## Finding the pressure that gives LiBr (rock salt) a target mean nearest-neighbour distance

For LiBr (rock salt), find the pressure that gives a mean nearest-neighbour distance of 2.6318 Å, to within 0.0100 Å. You compute each setting with PET-MAD-S 1.6 in UPET 0.3.1. Only the settings 0, 1.5, 3 and 6 GPa are available for runs.

Run one uses 3 GPa and returns 2.6543 Å.

The current value is too high. From physics we know that pressure usually brings the atoms closer together, so 6 GPa is the sensible next choice. It yields 2.6009 Å.

No setting reaches the target of 2.6318 Å. The neighbouring settings 3 GPa and 6 GPa give results on either side of it, but neither lies within the tolerance. The closer one is 3 GPa, with 2.6543 Å. A straight line between the two results crosses the target at about 4.3 GPa.